Tuning the minimum direct gap of Zn2SiO4 (I-42d) by means of the thickness of a film with (110) faces

This workflow searches for the thickness of a film with (110) faces that brings the minimum direct gap of Zn2SiO4 (I-42d) to 2.310 eV (tolerance 0.004 eV). Each run is a PBE calculation in CP2K. The crystal structures were relaxed beforehand with PBEsol. The permitted settings are fixed at 5, 7.5, 9.9 and 12.4 Å, and no other values can be requested.

At 5 Å, the initial run yields 2.806 eV.

The first run used a setting at the end of the available range, and its result was too high. Only settings on one side therefore remain, and the next to try is 9.9 Å, which gives 2.311 eV. This lies within the tolerance, so the search ends.